The question was at which strain along [0001] under uniaxial stress GaBP2 (P3m1) would have a mean nearest-neighbour distance of 2.083 Å, to within 0.001 Å. Calculations with PBE in VASP were used to answer it. Runs were possible only at the settings -2, -1, 0, +1 and +2 %, so the calculations were limited to these values.

The first setting tried was 0 %, and the result was 2.090 Å. At this point the value was too high. From physics, stretching a crystal usually moves its atoms apart. Following this, -2 % was run next and gave 2.077 Å. From a straight line through the two most recent runs, the target lay at about -1.1 %. The next run was made at -1 %, the nearest available setting, and gave 2.083 Å. This was within the tolerance of the target, so the search ended.

Every calculation mentioned so far is shown in the table below, listed in the order in which it was run.

```
strain (%)  mean nearest-neighbour distance (Å)
0                                         2.090
-2                                        2.077
-1                                        2.083
```